### Picking a crystal with a given density from crystals that contain nitrogen

We are looking for a crystal among 10 crystals that contain nitrogen with a density of 8.3 g/cm³, give or take 0.2 g/cm³. Each candidate is calculated in turn with PBEsol in the unnamed code. We already have the mean atomic mass for each candidate, so we list it here:

```
candidate         mean atomic mass (u)
Zr2NbN3 (P-3m1)                     53
ZrHf2CN2 (P3m1)                     81
ZrMoN2 (Pmma)                       54
ScGa2In3N6 (Cm)                     51
ScAl2B2N5 (R3m)                     19
Sc5InN6 (C2/m)                      35
AlGa2AsN2 (Imm2)                    45
LaZrN2 (R-3m)                       65
GaAl3N4 (Amm2)                      26
NaScZn4N4 (P2/m)                    39
```

In earlier results for crystals that contain nitrogen, the crystals with a higher density were mostly the ones with a higher mean atomic mass, so we use the mean atomic mass to guide the search.

First up is ZrHf2CN2, with a density of 11.4 g/cm³. That is too high, so we pick a crystal with a lower mean atomic mass next: ZrMoN2, whose mean atomic mass is 54 u. It gives 8.2 g/cm³. This is close enough to the target of 8.3 g/cm³, so the search ends with this crystal after two runs.